Looking among crystals that contain cerium for one with a given density of states near the Fermi level

Among 10 crystals that contain cerium, I looked for one with a density of states near the Fermi level of 3.10 states/eV per atom (within 0.10 states/eV per atom), calculating the candidates one after another with LDA in VASP 6.6.1.

The table below lists the mean nearest-neighbour distance for each candidate, taken from earlier calculations.

| candidate | mean nearest-neighbour distance (Å) |
|---|---|
| CeInPt (P-62m) | 2.8556 |
| CeZrNi4 (F-43m) | 2.5767 |
| CeTe (rock salt) | 3.0956 |
| Ce2SiGe (Pmn2_1) | 2.7508 |
| Ce3Sn (Cu3Au type) | 3.2737 |
| Ce3In (Cu3Au type) | 3.2738 |
| Ce3Ga (Cu3Au type) | 3.1634 |
| CeTe (zinc blende) | 3.0323 |
| CeTe (CsCl type) | 3.2528 |
| Ce3Al (Cu3Au type) | 3.1922 |

For crystals that contain cerium, earlier results show that the density of states near the Fermi level is mostly higher where the mean nearest-neighbour distance is larger, so the search follows that trend.

The first candidate is CeZrNi4, and its density of states near the Fermi level comes out at 1.48 states/eV per atom. As the result lies below the target, the search continues with CeInPt, where the mean nearest-neighbour distance is larger at 2.8556 Å, and obtains 1.53 states/eV per atom. Being too low, this calls for a candidate with a mean nearest-neighbour distance that is larger. Ce3Al, at 3.1922 Å, gives 3.14 states/eV per atom. This is the crystal we were looking for, so the search stops here.